The transverse speed of sound of crystals of space group Pm that contain germanium compared with a target value

Which of 8 crystals of space group Pm that contain germanium has a transverse speed of sound of 2.07 km/s, within 0.07 km/s? The transverse speed of sound is calculated for one candidate at a time, with MACE-MPA-0 in MACE. Below, the mean atomic mass, already known for every candidate, is listed.

| candidate | mean atomic mass (u) |
|---|---|
| PdPt3Si2Ge2 | 112 |
| Co3NiGe2 | 63 |
| WGeO5 | 48 |
| Hf2SiGeO8 | 49 |
| NiPtSiGe | 89 |
| HfSiGe2O8 | 40 |
| NiPd3Ge4 | 84 |
| PtIr3Si2Ge2 | 122 |

A trend known from earlier results for crystals of space group Pm that contain germanium was used: a higher mean atomic mass mostly goes with a lower transverse speed of sound.

1. Co3NiGe2 is calculated first. A transverse speed of sound of 2.85 km/s is obtained.
2. With the result too high, NiPd3Ge4 is taken next, as its mean atomic mass of 84 u is higher. It gives 2.16 km/s.
3. A straight line through the last two results puts the target at a mean atomic mass of about 87 u. Of the remaining candidates, NiPtSiGe comes closest with 89 u, and it gives 2.43 km/s.
4. With NiPtSiGe, the search moves away from the target, contrary to the rule of thumb. The mean atomic mass is therefore not decisive on its own. The search is continued. A crystal with a higher mean atomic mass is required, as the last value is too high. PdPt3Si2Ge2, whose mean atomic mass is 112 u, yields 2.11 km/s.

The target of 2.07 km/s is matched within the tolerance by this crystal, and the search was closed after four runs.